The aim is to find, among 13 sulfur-doped crystals, a crystal whose substitution energy comes to 4.7 eV within 0.2 eV. The substitution energy of one candidate at a time is calculated with HSE06 in the unnamed plane-wave code. The table below shows the change in volume per atom of every candidate, as known from earlier calculations.

```
candidate   crystal structure                     defect  change in volume (%)
Sr2Cu3O5                 Cmmm  S-doped, cell of 40 atoms                  2.03
ScVO4                I4_1/amd  S-doped, cell of 36 atoms                  3.59
Al2CuAgTe4                I-4  S-doped, cell of 32 atoms                 -2.23
VO2                  P4_2/mnm  S-doped, cell of 24 atoms                 14.37
CdO                 rock salt  S-doped, cell of 32 atoms                  3.30
KNbO3                    P4mm  S-doped, cell of 40 atoms                  4.16
PbSe2                  I4/mcm  S-doped, cell of 24 atoms                 -0.78
Cu3PSe4                Pmn2_1  S-doped, cell of 32 atoms                 -1.02
GeSe2                   I-42d  S-doped, cell of 48 atoms                 -0.41
InCuO2                   R-3m  S-doped, cell of 28 atoms                  3.80
Ta2VO6               P4_2/mnm  S-doped, cell of 36 atoms                  2.85
TiAl2O5                  Cmcm  S-doped, cell of 48 atoms                  4.59
Ba2LaNbO6                C2/m  S-doped, cell of 40 atoms                  2.90
```

Since earlier results for sulfur-doped crystals show that those with a larger change in volume per atom mostly also have a higher substitution energy, the change in volume per atom served as a guide in choosing the next candidate.

The search begins with S-doped Al2CuAgTe4, and the calculation gives -0.5 eV. To bring the value up, the search turns to S-doped KNbO3, which has a larger change in volume per atom of 4.16 %. Its result is 4.1 eV. A straight line through the last two results puts the target at a change in volume per atom of about 4.99 %. Of the candidates left, S-doped TiAl2O5 comes closest, with 4.59 %, and gives 4.7 eV. That result matches the target of 4.7 eV, so this crystal is the one that was sought.